An elastic constant C33 of 145 GPa, within 5 GPa, is sought among 13 crystals of space group R3m that contain phosphorus. The elastic constant C33 of each candidate is obtained separately from a PET-MAD-S 1.6+D3(BJ) calculation in UPET 0.3.1. The following table gives, for each candidate, the formation energy obtained in earlier calculations.

```
candidate   formation energy (eV/atom)
AlGa3In3P7                       -0.44
Al4GaAsP4                        -0.65
Al3GaAs3P                        -0.58
Al2AsP                           -0.65
AlIn4Sb2P3                       -0.28
SiPbP2                            0.01
SnPbSbP                           0.05
In2SbP                           -0.23
Sn2AsP                           -0.01
Al2GaIn2P5                       -0.50
AlGaSbP                          -0.36
Ga5AsP4                          -0.50
Ga5Sb2P3                         -0.32
```

For crystals of space group R3m that contain phosphorus, earlier calculations indicate that where the formation energy is higher, the elastic constant C33 is mostly lower. This trend steers the search. Starting with Al4GaAsP4, the calculation gives 162 GPa. Since the result lies above the target, the next candidate should have a higher formation energy. The crystal Al3GaAs3P, with -0.58 eV/atom, gives 146 GPa. The value is close enough to the target of 145 GPa, so the search ends with this crystal.